# Finding the biaxial strain in the (0001) plane that gives SiC (P6_3mc) a chosen density

For SiC (P6_3mc), the density is to reach 3.15 g/cm³, within 0.01 g/cm³. The biaxial strain in the (0001) plane needed for this is found with AM05 calculations in ABINIT. Runs are available only at 0, +1.5, +3 and +4.5 %.

At 0 %, the first run gives 3.23 g/cm³.

So far the value is too high. It is known that stretching a crystal usually lowers its density. The search therefore moves to +1.5 %, which gives 3.15 g/cm³.

The result is close enough to the target. The search took two runs.